Among 13 crystals of space group I-4m2 that contain oxygen, find one with a minimum direct gap of 5.18 eV (tolerance 0.10 eV). Calculations: HSE06 in VASP, one candidate per run. All structures had been relaxed with PBEsol before these runs.

Known mean atomic mass of each candidate:

| candidate | mean atomic mass (u) |
|---|---|
| ZrGeO4 | 38 |
| ZrHfGe2O8 | 45 |
| ZrSnO4 | 46 |
| Hf2SiSnO8 | 53 |
| ZrHfSi2O8 | 38 |
| Hf2TiSiO8 | 47 |
| SnSiO4 | 35 |
| YV2BiO8 | 44 |
| LiCr4BiO8 | 39 |
| ScTaO4 | 48 |
| VInSi2O8 | 29 |
| InSi2SbO8 | 35 |
| HfTiSi2O8 | 34 |

Going by past results for crystals of space group I-4m2 that contain oxygen, those with a higher mean atomic mass mostly show a larger minimum direct gap, and the candidate is chosen accordingly.

I started with Hf2TiSiO8. Its minimum direct gap comes out as 5.55 eV. Above the target. A lower mean atomic mass is tried with YV2BiO8 (44 u), which gives 4.30 eV. A linear estimate from the last two points gives a mean atomic mass of about 46 u. ZrSnO4 (46 u) is nearest and gives 5.23 eV. It matches 5.18 eV, which ends the search after three runs.